## Selection of crystals of four elements by volume per atom

The aim was to find which of 11 crystals of four elements had a volume per atom of 24.4 Å³, within 0.6 Å³. The volume per atom was calculated for one candidate at a time with LDA in CP2K.

The following table lists the mean atomic mass of each candidate, which was known before any calculation.

| candidate | mean atomic mass (u) |
|---|---|
| Na2CdCl2F2 (P4/mmm) | 38 |
| Ga2InBiP2 (P3m1) | 88 |
| TiSnSeS3 (P3m1) | 57 |
| AlBAsN (R3m) | 32 |
| ScAlCu2O4 (C2/m) | 33 |
| Si4SnPbC4 (P3m1) | 49 |
| Zn4SnTe4Se (R3m) | 97 |
| Sn6Te3Se2S (C2/m) | 107 |
| ScIn2BN4 (P3m1) | 43 |
| Rb2KBiF6 (Fm-3m) | 53 |
| GeSnTeSe (Pmm2) | 99 |

In earlier results for crystals of four elements, those with a higher mean atomic mass mostly also had a larger volume per atom, and this trend guided the search.

GeSnTeSe was taken as the first candidate. Its volume per atom was 26.9 Å³.

The value exceeded the target, so the search moved to a lower mean atomic mass, taking Zn4SnTe4Se (97 u). It gave 24.6 Å³.

This crystal satisfied the target within the tolerance, and no further candidates were checked.